Searching crystals of space group R-3m that contain chlorine for a given minimum direct gap

I have 8 crystals of space group R-3m that contain chlorine to choose from and want one with a minimum direct gap of 3.28 eV, within 0.10 eV. The minimum direct gap is calculated with LDA in FLEUR, candidate by candidate. The geometries were fixed in advance by a relaxation with PBE+D3(BJ), and these calculations used them as they were. I do not need to calculate the mean atomic mass. It is known for all candidates and listed here.

| candidate | mean atomic mass (u) |
|---|---|
| MgCl2 | 31.7 |
| ZrNCl | 46.9 |
| Cd2I3Cl | 106.8 |
| CdCl2 | 61.1 |
| CaCl2 | 37.0 |
| LiICl2 | 51.2 |
| HfNCl | 76.0 |
| ZnCl2 | 45.4 |

Earlier results on crystals of space group R-3m that contain chlorine link a higher mean atomic mass to a smaller minimum direct gap in most cases, and I rely on that when picking candidates.

I start with Cd2I3Cl, whose minimum direct gap comes out as 1.69 eV. The value falls short of the target, so I move to CdCl2, whose mean atomic mass of 61.1 u is lower. The calculation gives 3.33 eV. So this is the crystal the search was after, and I stop here.